# Films that contain sulfur selected by electron affinity

Among 12 films that contain sulfur, one with an electron affinity of 4.935 eV within 0.080 eV is sought. Candidates are calculated one after another using LDA in CP2K. A relaxation with PBE preceded these calculations and supplied the crystal structures. The band gap of every candidate is known from earlier calculations and is given in the following table.

```
candidate            crystal structure    film  band gap (eV)
Mg6Te2SeS3(10-10)                 P31m  12.8 Å            2.3
Cd3SeS2(11-20)                    P3m1   6.4 Å            1.5
ZnHg4S5(11-20)                     R3m   8.3 Å            0.9
Cd4HgS5(11-20)                     R3m   4.2 Å            1.8
Na2SO4(001)                       Fddd  12.5 Å            4.4
TiSnS4(110)                       Imma   7.6 Å            0.5
GaCuSeS(010)                        Cc  11.7 Å            0.9
Zn4TeSeS2(010)                      Cm   4.0 Å            2.6
Zn2Hg2TeSe2S(11-20)                R3m   6.4 Å            1.1
AlGaS3(001)                       C2/m  20.6 Å            1.2
ZnCdHgS3(11-20)                   P3m1   6.1 Å            1.5
ZnCd3Se2S2(010)                     Cm   8.4 Å            1.5
```

The choice of candidates rests on a trend seen in earlier results for films that contain sulfur, where a larger band gap mostly comes with a smaller electron affinity. The first candidate is Cd4HgS5(11-20), with an electron affinity of 4.263 eV. A result below the target calls for a crystal with a smaller band gap. The next candidate, ZnHg4S5(11-20) (0.9 eV), gives 4.952 eV. This crystal is therefore the one sought, and the search ends.